# Matching a target maximum zone-centre phonon frequency without LO shift within crystals that contain sulfur

Among 10 crystals that contain sulfur, we look for a maximum zone-centre phonon frequency without LO shift of 40.6 cm⁻¹, within 10.0 cm⁻¹, and run PET-OMat-S in UPET 0.3.1 on one candidate at a time. For every candidate, we know the mean atomic mass in advance, as the table shows.

```
candidate           mean atomic mass (u)
Be3CdSeS3 (R3m)                       39
TaSnS8 (P422)                         56
FeNi4S8 (R-3m)                        42
MoSO6 (P4/mbm)                        28
Cd4Pb2Se3S3 (P3m1)                   100
InAsTeS2 (Imm2)                       76
LiLu4InS8 (F-43m)                     77
PbS (rock salt)                      120
YS2 (C2/m)                            51
Mn3S4 (Fd-3m)                         42
```

Earlier results for crystals that contain sulfur show that those with a higher mean atomic mass mostly have a lower maximum zone-centre phonon frequency without LO shift. This guides the choice of candidates.

1. The first candidate is InAsTeS2, and its maximum zone-centre phonon frequency without LO shift comes out as 317.8 cm⁻¹.
2. The result exceeds the target. We therefore pick PbS, whose mean atomic mass is higher at 120 u, and obtain 42.0 cm⁻¹.

That matches the target of 40.6 cm⁻¹, and the search stops after two runs.